r2SCAN calculations in VASP are used to find the pressure at which ZrZn2 (cubic Laves) has a melting point of 1403.1 K, to within 10.0 K. Melting was simulated with a machine-learned potential, and the result corrected to r2SCAN. Runs are limited to 0, 2, 4 and 6 GPa.

Run 1 at 2 GPa yields 1434.9 K.

Above target. To find the direction, a second run at 0 GPa: 1375.0 K.

No setting meets the tolerance. The target of 1403.1 K lies between the results for 0 GPa and 2 GPa, two neighbouring settings, but neither is close enough. The closer one is 0 GPa, at 1375.0 K. A straight line between the two results reaches 1403.1 K at about 0.9 GPa.